C (diamond): setting the volume per atom by biaxial strain in the (001) plane

The task is to find the biaxial strain in the (001) plane at which the volume per atom of C (diamond) reaches 5.514 Å³, within 0.020 Å³. We answer this with PBE+D3(BJ) calculations in SIESTA 5.4.2. Runs can only be done at the following settings: -2, -1, 0, +1 and +2 %.

At +2 %, our first calculation gives 5.875 Å³. We know that stretching a crystal usually gives it more volume. With the current value too high, that points towards 0 %, and the run there gives 5.674 Å³. Drawing a straight line through the last two results, the target lies near -1.6 %. The nearest available setting, -2 %, gives 5.477 Å³. The target lies between the results at -2 % and 0 %, so we try -1 %, which lies in between. It gives 5.575 Å³. The target of 5.514 Å³ lies between the results for the neighbouring settings -2 % and -1 %, but neither result is within the tolerance. The closer of the two is -2 %, with 5.477 Å³. A straight line between the two results reaches 5.514 Å³ at about -1.6 %.